**Finding the pressure that gives Cl (Cmce) the minimum direct gap we want**

We want to find the pressure at which Cl (Cmce) has a minimum direct gap of 4.34 eV, give or take 0.02 eV. To get there, we run HSE06+D3 in VASP. We can only run it at 0, 1.5, 3 and 6 GPa, so those are the settings to pick from.

Starting at 0 GPa, we get 4.41 eV. Too high on the first try, and that was at the end of the range, so there is nothing further in that direction. We go to 1.5 GPa, which comes out at 4.29 eV. No available setting hits the target. The results for 0 GPa and 1.5 GPa, which are next to each other, lie on either side of 4.34 eV, but both fall outside the tolerance. The closest is 1.5 GPa, with 4.29 eV. Linear interpolation between them gives about 0.9 GPa.